Runs with PET-OMat-S in UPET 0.3.1 determine at which biaxial strain in the (001) plane the strain normal to the plane of NbW3C2N2 (Pmm2) comes to -0.5 %, within 0.1 %. No settings other than -2, -1, +1 and +2 % are available for runs.

Starting at +2 % gives -1.0 %.

The value so far is too low. Since a crystal that is stretched in a plane usually gets thinner across it, the next run uses +1 %, which gives -0.5 %. This is within the tolerance. The search is complete after two runs.